I looked for the biaxial strain in the (001) plane that brings the maximum atomic spin moment of Ba2Ti2Co2As4O (I4/mmm) to 0.47 μB, within 0.01 μB, using PBE in Quantum ESPRESSO. We can only run at -1.2, 0, +1.2 and +2.4 %, which means the closest match among those is the best we can report.

Starting at 0 %, the result is 0.57 μB.

Too high. With only one point it isn't clear which way to move, so I tried +2.4 % next and got 0.69 μB.

The linear estimate from the last two runs is about -2.0 %. I used the nearest available setting, -1.2 %, and got 0.48 μB.

That's within the tolerance, so the search is done.

All of the runs mentioned so far are collected here, oldest first:

\begin{tabular}{lr}
\hline
strain (\%) & max. spin moment of an atom (μB) \\
\hline
0 & 0.57 \\
2.4 & 0.69 \\
-1.2 & 0.48 \\
\hline
\end{tabular}